For ScTaO4 (Pnc2), we look for the strain along [001] under uniaxial stress that gives a uniaxial stress of -2.2 GPa (within 0.3 GPa). Calculations with PBEsol in the unnamed plane-wave code will tell us. We can only run the calculation at a fixed set of settings. These are -1.6, -0.8, +0.8 and +1.6 %.

Run one, at +1.6 %, gives 2.7 GPa. We are too high at the moment. Recall that more stretching needs more tensile stress. This points us to +0.8 %, which gives 1.4 GPa.

A linear estimate gives about -1.42 %. We pick -1.6 %, the closest available setting. The run gives -2.8 GPa. We have the target trapped between -1.6 % and +0.8 %. The next run goes in the middle ground, at -0.8 %. It returns -1.4 GPa. Here we must stop. The results for -1.6 % and -0.8 % bracket the target of -2.2 GPa. Yet both miss the tolerance, and there is no setting between them. We report -1.6 % as the closest, with -2.8 GPa. Linear interpolation puts the target near -1.26 %.

Here is the full list of runs. The order is the order of calculation.

| strain (%) | uniaxial stress (GPa) |
|---|---|
| 1.6 | 2.7 |
| 0.8 | 1.4 |
| -1.6 | -2.8 |
| -0.8 | -1.4 |